At which biaxial strain in the (001) plane does the in-plane stress of Pt2SiSn (Pmn2_1) come to -3.67 GPa, within 0.50 GPa? Calculations with PBEsol in VASP answer this. Runs are possible at -2, -1, +1 and +2 % only.

A first run at +2 % returns 3.67 GPa. The value so far is too high. Since more stretching needs more tensile stress, the search moves to +1 %, which gives 2.08 GPa. A linear estimate from the last two runs puts the target near -2.6 %. The run at -2 %, the closest setting available, gives -5.12 GPa. A straight line through the two latest results meets the target near -1.4 %. The closest available setting is -1 %, which gives -2.47 GPa. The search ends without a match. The results for -2 % and -1 %, two adjacent settings, enclose -3.67 GPa but both miss the tolerance. Of the two, -1 % comes closest with -2.47 GPa. Interpolating linearly between them gives an estimate of about -1.5 %.

For reference, the table lists each run in the order in which it was performed.

```
strain (%)  in-plane stress (GPa)
2                            3.67
1                            2.08
-2                          -5.12
-1                          -2.47
```